The question here is at which biaxial strain in the (0001) plane the density of GaGe2SbTe5 (P3m1) reaches 5.93 g/cm³, within 0.01 g/cm³. We answer it with rVV10 calculations in the unnamed code. The available settings are limited to -1.5, -0.75, 0, +0.75 and +1.5 %.

Our first try is at 0 %, which gives 6.00 g/cm³. Our current value is too high, and stretching a crystal usually lowers its density. The search therefore moves to +0.75 %, which gives 5.97 g/cm³.

A linear estimate from the last two runs points to about +1.75 %. The nearest setting we can use is +1.5 %, and it gives 5.93 g/cm³. This is close enough to the target, and no further runs are needed.